Finding the strain along [001] under uniaxial stress at which W5Mo3N8 (C2/m) reaches a target mean nearest-neighbour distance

This section determines which strain along [001] under uniaxial stress brings the mean nearest-neighbour distance of W5Mo3N8 (C2/m) to 2.157 Å within 0.002 Å, using MACE-MPA-0 in MACE 0.3.16. Calculations are available only at -2.4, -1.2, 0, +1.2 and +2.4 %.

The search starts at 0 %, where the result is 2.172 Å. It is known that stretching a crystal usually moves its atoms apart. Given a result that is too high, the search continued with −1.2 %, which gave 2.164 Å. A straight line through the previous two results crosses the target at about −2.3 %. Taking the nearest available setting, −2.4 %, yields 2.157 Å. This meets the target 2.157 Å within the tolerance, and no further run is needed.

All runs described in this section are collected in the following table, in the order in which they were performed.

| strain (%) | mean nearest-neighbour distance (Å) |
|---|---|
| 0 | 2.172 |
| −1.2 | 2.164 |
| −2.4 | 2.157 |